## ScTaO4 (Cmmm): adjusting biaxial strain in the (001) plane to reach a given in-plane stress

Target: an in-plane stress of -6.12 GPa for ScTaO4 (Cmmm), to within 0.60 GPa, by varying the biaxial strain in the (001) plane. Calculations were done with PBEsol in VASP. The settings open to us are limited to -1.6, -0.8, +0.8 and +1.6 %.

At +1.6 % the result is 5.40 GPa. Because more stretching needs more tensile stress, a result that is too high calls for a move towards +0.8 %. That run gives 2.77 GPa. Linearly, the target should lie near -1.90 %. The closest setting available is -1.6 %, and it gives -5.92 GPa. That meets the tolerance, and the search finishes after three runs.